We search for the share of Al replaced by Si that brings the maximum gap near the Fermi level of AlAs (wurtzite) to 0.62 eV, with a tolerance of 0.05 eV. Each run uses PBE in VASP 6.6.1. The calculations can be set up for the following settings and no others: 0, 4.17, 6.25 and 12.5 %.

A first run at 0 % returns 1.68 eV. The first result, taken at an end of the range, was too high. This leaves only one direction open. Running with 4.17 % gives 1.27 eV. From the last two runs, a linear estimate gives roughly 10.8 %. The nearest setting is 12.5 %, with a result of 0.65 eV. This falls within the tolerance. The search is complete after three runs.

The following table summarizes every run in the order in which it was performed.

| share replaced (%) | max. gap near the Fermi level (eV) |
|---|---|
| 0 | 1.68 |
| 4.17 | 1.27 |
| 12.5 | 0.65 |